Among 11 crystals that contain gallium, we look for one with a bulk modulus of 76 GPa, within 4 GPa. The bulk modulus is calculated with PET-MAD-S 1.6 using UPET, for one candidate after another.

Earlier calculations already give the volume per atom of each candidate, as listed in the table below.

| candidate | structure | volume per atom (Å³) |
|---|---|---|
| AlGaSe3 | C2/m | 22.5 |
| Ga5AsP3N | Cm | 18.6 |
| AlGaInN3 | Pmm2 | 12.3 |
| Ga3AlAs4 | Pm-3m | 18.7 |
| GaAgO2 | R-3m | 12.0 |
| GaIn5Sb3As2P | Pm | 30.1 |
| GaP | Pa-3 | 18.8 |
| Mg10GaTl | C2 | 22.1 |
| AlGa5Sb6 | Cm | 29.0 |
| Ga3In2Sb5 | Imm2 | 31.3 |
| GaIn3N4 | P-43m | 14.4 |

Earlier results for crystals that contain gallium show that those with a larger volume per atom mostly have a lower bulk modulus, and this guides the choice of candidates.

1. For the first candidate, GaAgO2, the bulk modulus is 150 GPa.
2. Too high. AlGaSe3, with a larger volume per atom of 22.5 Å³, comes next. It yields 64 GPa.
3. A linear estimate from the two most recent results suggests a volume per atom of roughly 21.0 Å³. The closest candidate left is Mg10GaTl, at 22.1 Å³, which yields 37 GPa.
4. The rule of thumb does not hold for Mg10GaTl, whose result lies further from the target. Clearly more than the volume per atom counts here, and we continue. As the value falls short of the target, a crystal with a smaller volume per atom is chosen next. This is Ga5AsP3N, at 18.6 Å³, and the result is 87 GPa.
5. Joining the last two results with a straight line points to a volume per atom near 19.4 Å³. The closest remaining candidate is GaP, at 18.8 Å³, which yields 77 GPa.

This crystal therefore meets the target, and the search stops after five runs.